Screening crystals that contain gallium for a target estimated Vickers hardness

We search 10 crystals that contain gallium for an estimated Vickers hardness of 5.25 GPa, within 0.10 GPa, with one PET-MAD-S 1.6+D3(BJ) calculation in UPET per candidate.

Previously calculated formation energies of the candidates are given in the table below.

```
candidate	formation energy (eV/atom)
GaIn5Sb6 (P-4m2)	-0.1990
Al3GaAs3P (R3m)	-0.5826
Ga3In2Sb5 (I-4m2)	-0.1943
Al3Ga3Sb3As2P (P31m)	-0.3499
Ga2In3Sb5 (Cm)	-0.1974
Ga3In3Sb2As4 (Cm)	-0.3070
Ga3In2P5 (C2)	-0.4430
GaInAs2 (R3m)	-0.3752
Al2GaBN4 (I-42m)	-1.2118
AlGa3In3P7 (R3m)	-0.4434
```

Previous results for crystals that contain gallium link a higher formation energy mostly to a lower estimated Vickers hardness, and the choice is based on this.

We start with Al2GaBN4, whose estimated Vickers hardness comes out as 22.89 GPa. Too high. The next candidate has a higher formation energy: Al3Ga3Sb3As2P, at -0.3499 eV/atom, gives 5.25 GPa. The search therefore ends here, with this crystal as the one sought.